**The density of states near the Fermi level of W (bcc) as a function of thickness of a film with (001) faces**

The aim is to determine at which thickness of a film with (001) faces the density of states near the Fermi level of W (bcc) reaches 0.76 states/eV per atom, within 0.02 states/eV per atom. This is addressed with calculations at the r2SCAN+SOC level in the unnamed plane-wave code. The crystal structures had been relaxed with PBE beforehand. Calculations are available only at 6.4, 11.1, 15.9 and 20.7 Å.

A first calculation at 6.4 Å yields 1.05 states/eV per atom. A value that is too high at the very edge of the range leaves only one direction open. Accordingly, 15.9 Å is tried next, with a result of 0.68 states/eV per atom. The target lies between the results at 6.4 Å and 15.9 Å, so the next run is made at 11.1 Å, between the two. It gives 0.75 states/eV per atom. The run at 11.1 Å, giving 0.75 states/eV per atom, satisfies the target. The search is complete after three runs.